**Crystals that contain zinc screened by band gap**

Here we search 10 crystals that contain zinc for a band gap of 1.4 eV. The tolerance is 0.1 eV. We calculate one candidate after the other with PBEsol in VASP. We do not need to calculate the mean atomic mass. It is known for all candidates:

```
candidate       structure  mean atomic mass (u)
MgZn7Se8               Pm                 69.61
TaZn2                Cmmm                103.90
La2Zn3Ni3PdGe3       P3m1                 81.20
Mg3Zn2CdSe3S3        P31m                 54.10
SrCa3Zn2N4           Amm2                 39.46
Zn2GeSnO6            C2/m                 41.81
Zn2SeS               Pmmn                 60.45
RbZn4As3           P4/mmm                 71.47
ZrZnAg2Se4          I-42m                 86.03
Mg3ZnS4             P-6m2                 33.32
```

Earlier results for crystals that contain zinc show that those with a higher mean atomic mass mostly have a smaller band gap. We use this to guide the choice. First up is Mg3ZnS4, with a band gap of 1.6 eV. This is too high, so we go to a crystal with a higher mean atomic mass. That is Zn2GeSnO6, with 41.81 u. Its result is 1.5 eV. The search is over after two runs: this crystal is the one we were looking for.